At which biaxial strain in the (001) plane does the product of resistivity and mean free path of NbC (rock salt) reach 7.350 ×10⁻¹⁶ Ω m², within 0.010 ×10⁻¹⁶ Ω m²? Calculations with PBE in VASP 6.6.1 answer this. Runs are possible only at 0, +1, +2 and +3 %.

With 0 % as the starting point, the value is 7.214 ×10⁻¹⁶ Ω m².

Too low: that was the outcome of the first run, made at the end of the available range. With the search now confined to one side, +2 % is tried next and gives 7.349 ×10⁻¹⁶ Ω m². This falls within the tolerance, so the search for 7.350 ×10⁻¹⁶ Ω m² ends with two runs.